The question is at which share of Ba replaced by Sr the mean nearest-neighbour distance of BaClF (P4/nmm) reaches 2.72 Å, within 0.01 Å. I approached it with PBE calculations in Quantum ESPRESSO 7.5. Runs are possible at 0, 25, 50, 75 and 100 % and at no other settings.

At 25 %, the calculation gives 2.79 Å. Too high, but with only one run the direction is unknown. A run at 75 % gave 2.74 Å.

A straight line through the last two runs reaches the target at about 95 %. The nearest available setting is 100 %, which gave 2.72 Å. The target is met at 100 %, where the calculation gives 2.72 Å. In total, three runs were made.